The volume per atom of Zn4Se3S (Pmm2) depends on the pressure, and the task is to find the setting at which it equals 18.3 Å³ within 0.1 Å³. All calculations use rev-vdW-DF2 in VASP 6.6.1. The calculations are possible at the settings 0, 2, 4 and 6 GPa and at no others.

Starting at 0 GPa, the calculation returns 20.7 Å³.

Pressure lowers the volume per atom, as is known from physics. With the current value too high, this fixes the side on which the next setting lies, and 2 GPa was therefore run. Its result was 19.6 Å³.

Drawing a straight line through the last two runs places the target near 4.4 GPa. The closest setting that can be used is 4 GPa, and there the result is 18.9 Å³.

The last two runs define a straight line that crosses the target at about 5.7 GPa. Of the available settings, 6 GPa is closest, and it yields 18.3 Å³.

This is close enough to the target to end the search, which took four runs in total.